**Determination of the strain along [0001] under uniaxial stress that gives TiSi2C3 (P3m1) a prescribed phonon-limited hole mobility at 300 K along the stress**

For TiSi2C3 (P3m1), the strain along [0001] under uniaxial stress is sought at which the phonon-limited hole mobility at 300 K along the stress equals 57 cm²/(V s), within 7 cm²/(V s). Calculations with r2SCAN, carried out in VASP, provide the answer. For the mobility, the bands were fitted to HSE06 in VASP, and the electron–phonon couplings come from a GGA in Quantum ESPRESSO. It should be understood that results can be obtained solely at -3, -2, -1 and 0 %.

The search begins at 0 %, where the value obtained is 37 cm²/(V s).

A value that is too low at the extreme setting used first confines the search to one side. Accordingly, the next run is made at -1 % and gives 59 cm²/(V s).

This result agrees with the target of 57 cm²/(V s) within the tolerance, and the search ends after two runs.

If one interpolates between the runs, the setting for exactly 57 cm²/(V s) is about -0.91 %.